The aim was to find the biaxial strain in its plane at which the film height of InSbTe2Se (single layer) reached 6.85 Å, within 0.02 Å. This was determined by calculations with PET-MAD-S 1.6+D3(BJ) in UPET. No settings other than 0, +1.5, +3 and +6 % could be used for the runs.

The first run, at 0 %, gave 6.96 Å. Because the opening run sat at an extreme of the range and its result exceeded the target, the search continued from the one side left open. Setting +3 % was tried next and yielded 6.77 Å. A straight line through the last two results reached the target at about +1.7 %. The nearest available setting was +1.5 %, which gave 6.86 Å. With 6.86 Å at +1.5 %, the target of 6.85 Å was met. In total, three runs were made.